# TaAgN2 (R-3m): control of the minimum direct gap by variation of the biaxial strain in the (11-20) plane

Runs at different values of the biaxial strain in the (11-20) plane were performed with SCAN in VASP 6.6.1 in order to bring the minimum direct gap of TaAgN2 (R-3m) to 1.408 eV, within 0.004 eV. The crystal structures were relaxed beforehand with r2SCAN. The settings accessible to the calculations are restricted to -0.5, 0, +0.5 and +1 %.

Starting at +0.5 %, the calculation yields 1.429 eV. As the value is too high and one run gives no indication of the direction to take, the calculation is repeated at 0 %, yielding 1.411 eV. The target value, 1.408 eV, is thus reached within the tolerance, and the search was stopped.